# Screening crystals of two elements for a chosen maximum atomic spin moment

Among 13 crystals of two elements, I searched for one with a maximum atomic spin moment within 0.10 μB of 2.74 μB, calculating the candidates one at a time with PBE in CP2K.

Values of the density of states near the Fermi level from earlier calculations are available for all candidates. They are listed here.

\begin{tabular}{lrr}
\hline
candidate & structure & DOS within 0.2 eV of the Fermi level (states/eV per atom) \\
\hline
TiS & zinc blende & 1.3 \\
TiAg3 & Cu3Au type & 1.3 \\
Co3Rh & Cu3Au type & 1.3 \\
Cr2Te3 & R-3 & 0.3 \\
NiPt & P-3m1 & 1.9 \\
Fe7Ni & P4/mmm & 0.9 \\
FePt & CsCl type & 1.3 \\
FeO & rock salt & 0.7 \\
CrTe & rock salt & 0.4 \\
NiAu & P4/mmm & 1.3 \\
Fe6Co & C2/m & 0.7 \\
CrSb2 & I4/mcm & 0.6 \\
FePt & R-3m & 0.8 \\
\hline
\end{tabular}

I relied on a trend seen in earlier results for crystals of two elements: where the density of states near the Fermi level is higher, the maximum atomic spin moment mostly falls.

1. The first candidate is TiS, and its maximum atomic spin moment comes out as 0.86 μB.
2. That is too low, so I turned next to a crystal with a lower density of states near the Fermi level: CrSb2, whose density of states near the Fermi level is 0.6 states/eV per atom. It gives 2.73 μB.

This is the crystal sought, with a value that matches 2.74 μB within the tolerance.